Among 10 films that contain strontium, one with an ionisation energy of 4.05 eV is sought. The tolerance is 0.10 eV. Candidates are calculated one after the other with PBEsol in Quantum ESPRESSO. Earlier calculations give the band gap of each candidate. The table lists them.

```
candidate,crystal structure,film,band gap (eV)
Sr2HfSnO6(100),I4/m,11.4 Å,2.75
BaSrTiSnO6(100),I-4,11.3 Å,2.51
Sr2PdO3(001),Immm,12.7 Å,0.27
BaSr2O3(10-10),P-3m1,12.8 Å,0.60
SrCaPdO3(001),–,"13 Å, Ca at the surface",0.46
SrWO4(001),I4_1/a,8.9 Å,4.36
Sr3CrN3(0001),P6_3/m,10.4 Å,0.24
SrCa4S5(11-20),R-3m,4.0 Å,2.87
Sr2ScVO6(100),I4/m,8.3 Å,1.65
SrCd2As2(10-11),P-3m1,6.8 Å,0.69
```

Earlier results cover films that contain strontium. In them, a higher ionisation energy usually accompanies a larger band gap. That trend guides which candidate comes next.

SrCaPdO3(001) is calculated first. Its ionisation energy is 3.66 eV.

This lies below the target. The search moves to a larger band gap. The candidate is SrCd2As2(10-11) (0.69 eV), and it gives 3.90 eV.

Too low. The next pick is Sr2ScVO6(100), whose band gap is larger, at 1.65 eV. The result is 6.09 eV.

No crystal was found. By the guiding rule, the band gap should lie between 0.69 eV and 1.65 eV. None of the remaining candidates has a band gap in that window. The nearest value was 3.90 eV, for SrCd2As2(10-11). The target was 4.05 eV.